At which pressure does the volume per atom of MnFeNi6 (P4/mmm) reach 10.8 Å³, within 0.1 Å³? I ran MEAM calculations in LAMMPS to find out. Calculations were possible at 0, 2.5, 5 and 10 GPa, and at no other settings.

First run at 0 GPa: 11.3 Å³.

Pressure lowers the volume per atom. Given that the value is too high, 2.5 GPa is the sensible next setting, and it gives 11.1 Å³.

A linear estimate gives about 6.2 GPa. The closest available setting is 5 GPa, with 11.0 Å³.

Drawing a straight line through the last two results puts the target near 10.0 GPa. I ran the nearest setting, 10 GPa, and got 10.7 Å³.

That is within the tolerance, so the search stops here.